I looked for a crystal with a formation energy of −0.23 eV/atom, within 0.03 eV/atom, among 11 crystals that contain carbon, working through them one at a time with LDA in GPAW. The table below lists the volume per atom of each candidate, taken from earlier calculations.

```
candidate     structure  volume per atom (Å³)
Zn3SiGe2C3S3       P31m                 14.17
Si6GeC5            P3m1                 11.54
Si4GeC             Imm2                 16.65
TiSiC2           P6_3mc                 11.31
Ge7C                 R3                 17.80
Ge2PbC             P3m1                 18.56
Hf2AsC             R-3m                 15.17
Ta3InC            Pm-3m                 15.57
Si4GeC           C222_1                 16.08
Si2GeC             P3m1                 14.85
HfMoC               R3m                 13.59
```

In earlier results for crystals that contain carbon, the ones with a larger volume per atom mostly have a higher formation energy too, so I picked candidates with that in mind.

I started with Ge7C, whose formation energy came out at 0.36 eV/atom.

Since the result was above the target, I moved to HfMoC, with a smaller volume per atom of 13.59 Å³, and got −0.44 eV/atom.

The last two results, joined by a straight line, point to a volume per atom of about 14.70 Å³. Among the remaining crystals Si2GeC is closest, with 14.85 Å³, and it gave 0.34 eV/atom.

A linear estimate from the last two results gives a volume per atom of roughly 13.93 Å³, so I took Zn3SiGe2C3S3, the nearest of those left at 14.17 Å³, and got −0.10 eV/atom.

No match turned up. Based on the rule behind the search and on what we have so far, the volume per atom of the crystal we are after ought to lie between 13.59 Å³ and 14.17 Å³. The untried candidates all fall outside that range, so the search stops here, with Zn3SiGe2C3S3 at −0.10 eV/atom as the closest result.